Calculations in CP2K with LDA are used here. They should find the pressure at which TiSi2 (Fddd) reaches a mean nearest-neighbour distance of 2.4710 Å, within 0.0020 Å. Only a limited set of settings is available. It consists of 0, 4, 8 and 12 GPa.

We start at 0 GPa. The result is 2.5057 Å. Here the result is too high. It is known that pressure usually brings the atoms closer together. Following this, we try 4 GPa. It yields 2.4883 Å.

Next comes a linear estimate. The last two runs point to about 8.0 GPa. At 8 GPa, the closest setting, the result is 2.4722 Å. At 8 GPa, the result of 2.4722 Å meets the target. In total, three runs were made.